The target is a band gap of 1.65 eV, with a tolerance of 0.07 eV, and the candidates are 8 crystals of space group Imm2 that contain phosphorus. Their band gap is calculated individually with HSEsol in VASP 6.6.1. Before these calculations, the structures were relaxed with r2SCAN. Known values of the mean atomic mass for the candidates are as follows.

```
candidate,mean atomic mass (u)
AlGa2As2P,58
In5As3P2,86
GaIn2P3,65
Ga5As3P2,64
Ga2SbAs2P,74
In3SbAsP,95
Al5As3P2,42
GaIn2SbP2,81
```

Earlier results for crystals of space group Imm2 that contain phosphorus show that those with a higher mean atomic mass mostly have a smaller band gap. This guides the choice of the next candidate.

Ga2SbAs2P is calculated first and gives 0.00 eV.

The value lies below the target. Choosing a lower mean atomic mass, the next candidate is Al5As3P2 at 42 u, giving 2.01 eV.

Being above the target, the result points to a crystal with a higher mean atomic mass. For AlGa2As2P, with 58 u, the calculation gives 1.99 eV.

This is too high, so a crystal with a higher mean atomic mass is taken next: GaIn2P3, with a mean atomic mass of 65 u. It gives 1.61 eV.

With this result the search among the crystals is complete, after four runs.